The task is to find the share of Se replaced by Te that gives Ge4Se3S (Pm) a band gap of 0.41 eV, to within 0.03 eV. The band gap is calculated with rVV10 in the unnamed plane-wave code. Runs are possible at 0, 33.3, 66.7 and 100 % and at no other setting.

A first calculation at 33.3 % gives 0.74 eV.

With the value above the target, a probe at 66.7 % follows. It returns 0.73 eV.

The target is still ahead. The next setting, 100 %, gives 0.39 eV.

With this result the target is met within the tolerance. In total the search took three runs.

Interpolation puts the setting for exactly 0.41 eV at about 98.0 %.